Sheets that contain bismuth: selection by interlayer binding energy

Task: find which of 8 sheets that contain bismuth has an interlayer binding energy of 0.292 J/m², within 0.005 J/m². Interlayer binding energy calculated one candidate at a time with r2SCAN+D3(BJ) in VASP 6.6.1. Candidates with their layer spacing, as calculated before:

```
candidate                           form  layer spacing (Å)
BiSbSe3    parallel, Se over a deeper Se               9.72
BiSbTeSe2        turned 180°, Se over Se              10.91
BiSbTe2S            parallel, Te over Sb              10.26
BiSbTe2Se        turned 180°, Te over Se              10.32
Bi2S3        parallel, S over a deeper S               9.38
Bi2Te2S             parallel, Te over Te              11.05
Bi2TeSe2         turned 180°, Se over Se              11.01
Bi2Te2Se         turned 180°, Te over Te              10.34
```

Previous results for sheets that contain bismuth: larger layer spacing, mostly lower interlayer binding energy. Used to order the candidates.

1. Run 1, BiSbTeSe2: interlayer binding energy 0.179 J/m².
2. Below target, so smaller layer spacing next: BiSbSe3, layer spacing 9.72 Å, gives 0.315 J/m².
3. Too high, so the search moves to a larger layer spacing. BiSbTe2S, with 10.26 Å, gives 0.295 J/m².

This crystal fits. No further candidates checked.